# Finding the strain along [100] under uniaxial stress at which SnSe (Cmcm) reached a chosen band gap

The question was at which strain along [100] under uniaxial stress SnSe (Cmcm) would have a band gap of 0.539 eV, to within 0.006 eV. Calculations with r2SCAN in the unnamed code were used to answer it. The crystal structures used here had been relaxed beforehand with rVV10. For this question, the available settings were -1.5, -1, -0.5 and 0 %, and each run used one of these values.

A first run was made at -1.5 %. It gave 0.523 eV.

Since the first run had been at the end of the available settings and its value was too low, the remaining candidates all lay on one side. Running -0.5 % next gave 0.579 eV.

A straight line through the last two runs reached the target at about -1.21 %. The nearest available setting was -1 %, which gave 0.551 eV.

The results for -1.5 % and -1 %, two neighbouring settings, bracketed 0.539 eV, but neither was close enough. The search therefore ended without a match. -1 % was the closest, giving 0.551 eV, and a straight line between the two points crossed the target near -1.21 %.